This section asks what strain along [100] under uniaxial stress brings the mean nearest-neighbour distance of MgZn2Cd2O5 (C2/m) to 2.124 Å. A tolerance of 0.001 Å applies, and the calculations use PBE in VASP. No settings other than -2.25, -1.5, -0.75 and 0 % can be run.

The first setting tried is 0 %. It gives 2.153 Å.

The value so far is too high. It is known that stretching a crystal usually moves its atoms apart. The next run therefore uses -0.75 %, which gives 2.144 Å.

The last two runs define a straight line that meets the target at roughly -2.42 %. The setting -2.25 % lies closest to this. It gives 2.124 Å.

This meets the target of 2.124 Å within the tolerance. Three runs were needed in total.

All runs discussed so far are collected in the following table, in the order of their execution.

| strain (%) | mean nearest-neighbour distance (Å) |
|---|---|
| 0 | 2.153 |
| -0.75 | 2.144 |
| -2.25 | 2.124 |